We calculate the lattice parameter c of 8 crystals of space group Pmc2_1 one by one with PBEsol in ABINIT until one reaches 5.1980 Å within 0.0200 Å.

The mean atomic mass of each candidate is already known and appears in the following table.

| candidate | mean atomic mass (u) |
|---|---|
| Pt2WSi3 | 109.7 |
| AlBPN | 20.7 |
| GaAlN2 | 31.2 |
| ZnInNO | 52.6 |
| ZnAlNO | 30.6 |
| ZrTiO4 | 33.8 |
| ZnGaNO | 41.3 |
| Pt2MoSi3 | 95.1 |

The choice follows a trend from earlier results for crystals of space group Pmc2_1: where the mean atomic mass is higher, the lattice parameter c is mostly larger as well.

The search starts at ZnAlNO, whose lattice parameter c is 5.1019 Å. The result is too low. A higher mean atomic mass points to ZnGaNO, with 41.3 u, and the calculation gives 5.2092 Å. The result matches the target within the tolerance, which identifies this crystal as the one sought.